## Choosing the biaxial strain in the (0001) plane at which KNbO3 (R3m) attains a required minimum direct gap

For KNbO3 (R3m), which biaxial strain in the (0001) plane gives a minimum direct gap of 3.467 eV, within 0.010 eV? We answer this with calculations in FLEUR MaX-R8.1, using PBEsol. The crystal structures had been relaxed beforehand with another method, PBE. Runs are possible at -0.8, 0, +0.8 and +1.6 % and at no other settings.

We begin at +0.8 %, which gives 3.394 eV. That is too low, and one run does not show which way to go, so a second run is made at 0 %. It gives 3.317 eV. From the last two runs, a linear estimate places the target near +1.56 %. The run at +1.6 %, the nearest available, yields 3.461 eV. The value lies inside the tolerance, so the search finishes with three runs.